The task is to locate the thickness of a film with (001) faces for which the mean nearest-neighbour distance of Fe (bcc) equals 2.4459 Å, with a tolerance of 0.0004 Å. All runs use PBE in VASP 6.6.1. Runs can be carried out at 5.7, 9.9, 14.2 and 18.5 Å, and at no other settings.

The first run, at 5.7 Å, gives 2.4362 Å.
Because the opening run at the extreme end of the range already produced a value below the target, the search could move in one direction only. At 14.2 Å the result was 2.4461 Å.
This lies within the tolerance, and the search ends.